The task is to find the biaxial strain in the (001) plane at which ZrHfGe2O8 (I-4) has a band gap of 3.86 eV, within 0.01 eV, using PBE in CP2K 2026.2. Calculations are available only at -2.25, -1.5, -0.75 and 0 %.

A first run at −1.5 % yields 3.93 eV.

The value is too high. With one run the direction is unknown, so a second is made at −0.75 %, giving 3.85 eV.

This meets the target of 3.86 eV within the tolerance after two runs.